Using PBEsol in VASP 6.6.1, we seek the share of Ag replaced by Na for which the mean nearest-neighbour distance of AgCl (rock salt) comes to 2.7353 Å, allowing a tolerance of 0.0040 Å. Runs were possible at 0, 25, 50 and 100 % and at no other settings, which limits the question to these points.

The search opens with a run at 0 %, which gives 2.7223 Å. With the first run at a limit of the range and its value too low, the search could move in one direction only. It turned next to 50 %, and the result was 2.7439 Å.

A linear estimate from the last two runs points to about 30 %, so we run at 25 %, the closest available setting, and obtain 2.7339 Å. The result falls within the tolerance, which ends the search after three runs.